Searching crystals that contain gallium for a target minimum direct gap

Among 11 crystals that contain gallium, we search for one with a minimum direct gap of 2.6 eV within 0.1 eV. Candidates are computed one by one using PBE0@PBE in GPAW. The structures used here come from relaxations with r2SCAN+D3(BJ). The table below lists the known mean atomic mass of every candidate.

```
candidate	mean atomic mass (u)
GaIn3Te2S2 (P3m1)	91.7
Ga8Te3Se3S2 (Pm)	77.6
Ga2TeSe (Cm)	86.5
Ga2Ge4O11 (P-1)	35.6
Ga2In2TeSe3 (P3m1)	91.7
Ga4In2SeS5 (Cm)	62.3
GaSe (R3m)	74.3
GaInS2 (P6_3mc)	62.2
GaS (P6_3/mmc)	50.9
GaBN2 (Pmm2)	27.1
GaTe (C2/m)	98.7
```

Among crystals that contain gallium, a higher mean atomic mass has mostly gone with a smaller minimum direct gap in earlier results. The choice of candidates follows this trend.

Starting with GaSe yields 2.3 eV.

Since the value is too low, GaInS2 is tried next, having a lower mean atomic mass of 62.2 u. It yields 2.6 eV.

The result matches the target of 2.6 eV, so this crystal is the one sought.